We search 8 crystals that contain silicon for a transverse speed of sound of 3.68 km/s, within 0.05 km/s. Each candidate is calculated in turn with PBE in VASP. Earlier calculations provide the mean nearest-neighbour distance for each candidate, as listed in the table.

| candidate | structure | mean nearest-neighbour distance (Å) |
|---|---|---|
| Si7Sn | I-42m | 2.3955 |
| Si7Pb | I-42m | 2.4032 |
| NiSi | P2_13 | 2.3652 |
| MgSiO3 | R32 | 1.8558 |
| Mg4SiSnO8 | F-43m | 1.8874 |
| Sc3GaSi | Pm-3m | 2.6909 |
| ZnSiN2 | R-3m | 2.0028 |
| Si7Ge | I-42m | 2.3729 |

Earlier work on crystals that contain silicon shows a trend. A larger mean nearest-neighbour distance mostly comes with a lower transverse speed of sound. The next candidate is chosen with this in mind.

Sc3GaSi is calculated first. It gives 3.52 km/s. Since the result is too low, Si7Pb comes next. Its mean nearest-neighbour distance of 2.4032 Å is smaller. The calculation gives 3.68 km/s. This is the crystal that was looked for. The search took two runs.